# Search for the biaxial strain in the (10-10) plane that gives Al2GaSb3 (P3m1) a target band gap

At which biaxial strain in the (10-10) plane does Al2GaSb3 (P3m1) have a band gap of 0.757 eV? A deviation of up to 0.010 eV is accepted. The search uses G0W0@PBE calculations run in ABINIT 10.8.3. Before these calculations, all structures were relaxed with PBEsol. No runs can be made at settings other than 0, +0.8, +1.6 and +2.4 %.

The first run is made at 0 %. It gives 1.006 eV. Step one took the extreme setting. The value came out too high. This leaves settings on a single side. +1.6 % is chosen next. The result is 0.876 eV.

The last two results define a straight line. It meets the target near +3.06 %. The next run is at +2.4 %, the nearest available setting, and gives 0.755 eV. The condition is fulfilled. No further runs are needed.